Search for the pressure that gives Mg3Zn2CdO6 (P3m1) the wanted mean nearest-neighbour distance

Using UPET 0.3.1 with PET-OMat-S+D3(BJ), a series of runs for Mg3Zn2CdO6 (P3m1) was made to locate the pressure that gives a mean nearest-neighbour distance of 2.131 Å to within 0.002 Å. Only the settings 0, 2.5, 5 and 7.5 GPa were accessible in the calculations.

Starting at 0 GPa, the calculation yields 2.143 Å. So far the result is too high, and pressure usually brings the atoms closer together. The search therefore moves to 2.5 GPa, where the value is 2.132 Å. This lies within the tolerance, so the search ends here.